It is asked which of 15 crystals that contain chlorine has a volume per atom of 12.258 Å³, within 0.900 Å³. The volume per atom is calculated with SevenNet-0 in SevenNet 0.13.0 for one candidate at a time.

Values of the mean atomic mass, known beforehand for every candidate, are collected in the following table.

| candidate | structure | mean atomic mass (u) |
|---|---|---|
| YClO | P4/nmm | 47 |
| Li2ICl | P4/mmm | 44 |
| Rb2HfI5Cl | I4mm | 113 |
| Li8I7Cl | Fm-3m | 61 |
| Li3ClO | Pm-3m | 14 |
| Cu2BrCl | Pmc2_1 | 61 |
| Ca2NCl | P-3m1 | 32 |
| LuClO | P4/nmm | 75 |
| K3LaCl6 | Fm-3m | 47 |
| Rb2YAuCl6 | Fm-3m | 67 |
| Cu2ICl | P-4m2 | 72 |
| Cs2Pb2BrCl5 | I4/mmm | 94 |
| RbSnCl3 | cubic perovskite | 62 |
| Cs4HCl2F | Cmmm | 78 |
| Cs3Mg3Br5Cl4 | P-1 | 68 |

The choice is guided by a trend seen in earlier results for crystals that contain chlorine: among them, a higher mean atomic mass mostly goes with a larger volume per atom. A value of 26.154 Å³ results for Li8I7Cl, the first candidate. The value is too high. The next candidate is therefore Ca2NCl, whose mean atomic mass is lower, at 32 u, and for which 19.762 Å³ is obtained. To lower the result, a crystal with a lower mean atomic mass is required, and Li3ClO, with 14 u, is selected. It gives 11.893 Å³. This crystal is therefore the one that was sought, and the search ends.